The aim is to find the strain along [110] under uniaxial stress at which TiTaNbC3 (I4mm) has a transverse strain of 0.09 %, to within 0.02 %. Calculations use r2SCAN in VASP. The setting can take the values -1, -0.5, +0.5 and +1 %, and runs at intermediate settings are not possible.

We start at −1 % and obtain 0.17 %. The current result is too high, and a crystal that is stretched in one direction usually shrinks across it. The search accordingly continues with +0.5 % and obtains −0.08 %. A straight line through the last two runs reaches the target at about −0.52 %. The nearest available setting is −0.5 %, which gives 0.08 %. That meets the target of 0.09 % within the tolerance. The search ends after three runs.